### Screening of crystals that contain hafnium by band gap

A crystal with a band gap of 2.176 eV, to within 0.100 eV, is to be found among 11 crystals that contain hafnium. Each candidate is calculated in turn with PBEsol in CP2K 2026.2. All calculations were performed on structures previously relaxed with r2SCAN.

Known values of the mean atomic mass for the candidates are given in the following table.

```
candidate           mean atomic mass (u)
HfSi2GeO8 (Immm)                    36.3
HfWO5 (C2)                          63.2
HfNiPt2Si4 (Pm)                     92.5
HfTi3O8 (C222)                      37.5
HfTi3O8 (Immm)                      37.5
LiHf2AlO6 (Pmm2)                    48.7
HfTiPb2O6 (P4/mmm)                  73.7
HfVSiC (R3m)                        67.4
ZrHf3S8 (P2/m)                      73.6
KHf2FeO6 (Amm2)                     54.8
HfTi2Pb3O9 (P-3m1)                  69.3
```

In the earlier results for crystals that contain hafnium, the band gap was mostly smaller for crystals whose mean atomic mass is higher. This trend guided the order in which candidates were examined.

For the first candidate, ZrHf3S8, a value of 0.455 eV is found.

With the result too low, HfTi3O8 (C222) is taken next, as its mean atomic mass of 37.5 u is lower. It gives 2.225 eV.

The target of 2.176 eV is matched within the tolerance by this crystal, and the search was closed after two runs.